Among 10 gallium-doped crystals that contain sulfur, one with a substitution energy of -0.20 eV within 0.05 eV is searched for. Each candidate is calculated in turn with SevenNet-0 using SevenNet.

From previous calculations, the distance to the site's neighbours is available for each candidate. These values are given below.

```
candidate    crystal structure                             defect  mean distance to neighbours (Å)
Zn3Hg2Se3S2                R3m         Ga-doped, cell of 30 atoms                             2.38
MgCdS2                    R-3m         Ga-doped, cell of 28 atoms                             2.63
Sn4SeS7                    R3m         Ga-doped, cell of 24 atoms                             2.51
Li2ZnSnS4                  I-4         Ga-doped, cell of 32 atoms                             2.31
MgZn2CdS4                  R3m         Ga-doped, cell of 32 atoms                             2.37
Sn3Se4S2                     –  Ga-doped, sheet, cell of 27 atoms                             2.58
ZnCr2S4                 spinel         Ga-doped, cell of 28 atoms                             2.34
Co9S8                    Fm-3m         Ga-doped, cell of 34 atoms                             2.44
Cu2ZnSnS4                  I-4         Ga-doped, cell of 32 atoms                             2.33
CdPb2SeS2                 P3m1         Ga-doped, cell of 24 atoms                             2.74
```

Among gallium-doped crystals that contain sulfur, a larger distance to the site's neighbours has mostly been found together with a higher substitution energy in earlier calculations, and the search is guided accordingly. First, Ga-doped Sn4SeS7 is calculated. Its substitution energy is 0.05 eV. The result is too high. Ga-doped Co9S8, whose distance to the site's neighbours is smaller at 2.44 Å, follows and gives 1.12 eV. The value for Ga-doped Co9S8 departs from the target despite the rule of thumb, indicating that the distance to the site's neighbours is not decisive by itself. The search proceeds. Since the value is too high, Ga-doped Li2ZnSnS4 is calculated next for its smaller distance to the site's neighbours of 2.31 Å. The result is -0.18 eV. With three runs made in total, this crystal is identified as the one sought.